### Finding a suitable electron affinity among films with (0001) faces

Using revTPSS in VASP, we calculate the electron affinity of 8 films with (0001) faces one at a time until one reaches 3.614 eV, within 0.050 eV. The crystal structures entering these calculations had been relaxed with PBEsol in a prior step.

Earlier calculations give the band gap of each candidate, as listed in the following table.

```
candidate         crystal structure                    film  band gap (eV)
Si3N4(0001)                       –   7 Å, N at the surface          2.070
Si15Sb2N18(0001)                  –  7 Å, Sb at the surface          1.611
MgSnO3(0001)                    R-3                  18.8 Å          2.995
SiO2(0001)                   P3_121                   9.1 Å          3.958
GeO2(0001)                   P3_121                   7.6 Å          3.037
Na3Sb(0001)                P6_3/mmc                  14.2 Å          0.744
SrCd2As2(0001)                P-3m1                  22.0 Å          0.398
Si5Se2O8(0001)                    –  9 Å, Se at the surface          2.681
```

For films with (0001) faces, earlier results indicate that the electron affinity is mostly larger where the band gap is larger. This relation helps in choosing which candidate to try.

1. The first candidate is Si5Se2O8(0001), and its electron affinity comes out as 3.912 eV.
2. Being above the target, this result leads us to Si3N4(0001), which has a smaller band gap of 2.070 eV. The calculation returns 3.717 eV.
3. Drawing a straight line through the two most recent results, the target corresponds to a band gap of roughly 1.747 eV. Of the candidates left, Si15Sb2N18(0001) (1.611 eV) is nearest, and its result is 3.658 eV.

Since this result falls within the tolerance, this is the crystal that was sought, found after three runs.